# Finding, among films that contain nitrogen, a crystal that meets a required band gap

The task is to find one of 10 films that contain nitrogen whose band gap is 2.74 eV, within 0.10 eV. The band gap is obtained from calculations with r2SCAN in VASP, made for a single candidate at a time.

Earlier calculations provide the mean nearest-neighbour distance for every candidate, as collected below.

```
candidate       crystal structure    film  mean nearest-neighbour distance (Å)
Al2PN(100)                  P-4m2  12.4 Å                                 2.04
TiMoN2(10-10)               P-3m1   9.8 Å                                 2.08
AlGaPN(11-20)                P3m1   3.5 Å                                 1.92
Al2GaN3(11-20)              P-3m1   5.8 Å                                 1.91
SrCaN(110)                   P2/m  12.6 Å                                 2.42
ZrNb2CN2(010)                Immm   6.7 Å                                 2.17
Al3AsPN(11-20)               P3m1   3.7 Å                                 2.08
TiAlN2(11-20)                R-3m   8.7 Å                                 1.99
ZrMo2N3(010)               Cmc2_1  15.0 Å                                 2.15
Si3N4(0001)                P6_3/m   5.9 Å                                 1.65
```

Earlier results for films that contain nitrogen show that those with a larger mean nearest-neighbour distance mostly have a smaller band gap. This guides the choice among the candidates.

The search starts with ZrMo2N3(010), and the result is 0.00 eV. Being too low, this points towards a smaller mean nearest-neighbour distance. The candidate Si3N4(0001), with a mean nearest-neighbour distance of 1.65 Å, gives 2.78 eV. This is the crystal that was sought, and the search ends here.